Among 11 yttrium vacancies, we seek one whose defect formation energy is 5.82 eV within 0.40 eV, calculating candidates one by one with r2SCAN in VASP 6.6.1. The table below lists the outward shift of the neighbours of every candidate, taken from earlier calculations.

<table>
<tr><th>candidate</th><th>crystal structure</th><th>defect</th><th>mean outward shift of neighbours (Å)</th></tr>
<tr><td>YSe</td><td>rock salt</td><td>Y vacancy, cell of 31 atoms</td><td>-0.03</td></tr>
<tr><td>YTiGe</td><td>P4/nmm</td><td>Y vacancy, cell of 23 atoms</td><td>0.01</td></tr>
<tr><td>YGa2</td><td>P6/mmm</td><td>Y vacancy, cell of 23 atoms</td><td>0.00</td></tr>
<tr><td>Y6AlGaC2</td><td>Fm-3m</td><td>Y vacancy, cell of 29 atoms</td><td>0.14</td></tr>
<tr><td>YAl3</td><td>P6_3/mmc</td><td>Y vacancy, cell of 23 atoms</td><td>-0.15</td></tr>
<tr><td>YAuO2</td><td>P6_3/mmc</td><td>Y vacancy, cell of 31 atoms</td><td>0.26</td></tr>
<tr><td>YIn3N4</td><td>Pm-3m</td><td>Y vacancy, cell of 31 atoms</td><td>0.06</td></tr>
<tr><td>Y2PCl3</td><td>P4/mmm</td><td>Y vacancy, cell of 23 atoms</td><td>0.07</td></tr>
<tr><td>Y3C2I</td><td>P-3m1</td><td>Y vacancy (6-fold site), cell of 23 atoms</td><td>0.13</td></tr>
<tr><td>Na3CaYSe4</td><td>P-43m</td><td>Y vacancy, cell of 35 atoms</td><td>0.58</td></tr>
<tr><td>YAg</td><td>CsCl type</td><td>Y vacancy, cell of 31 atoms</td><td>0.15</td></tr>
</table>

The choice is guided by earlier results for yttrium vacancies: in these, a larger outward shift of the neighbours mostly comes with a higher defect formation energy. Calculation starts with the Y vacancy in YTiGe, whose defect formation energy comes out at 3.54 eV. The value is too low, which points to a larger outward shift of the neighbours. The next candidate, the Y vacancy in Y2PCl3 at 0.07 Å, gives 5.82 eV. This is the crystal that matches 5.82 eV, found after two runs.